### Searching crystals of space group Immm for a target transverse speed of sound

Target: a transverse speed of sound of 5.006 km/s, tolerance 0.100 km/s, among 12 crystals of space group Immm. The calculations use PET-OMAD-S in UPET and treat one candidate at a time.

From earlier calculations, the candidates have the following volumes per atom:

```
candidate	volume per atom (Å³)
ZrTa6C7	11.15
WSi3O8	8.78
Ca2MgPd2	22.04
Rb6TeSe2	44.46
Hf2TaC3	11.73
Ta2VC3	10.30
NbPd2	15.27
ZrTa2C3	11.43
ZrTi2N3	10.18
Li9BiSb2	17.48
HfTa2C3	11.30
TiTa2C3	10.60
```

The choice follows a trend seen in earlier results for crystals of space group Immm. Those with a larger volume per atom mostly have a lower transverse speed of sound.

For ZrTa2C3, the first candidate, the calculation gives 3.616 km/s. Since the value is too low, we choose WSi3O8, whose volume per atom is smaller at 8.78 Å³. Its result is 5.071 km/s. This is the crystal sought. The search takes two runs in all.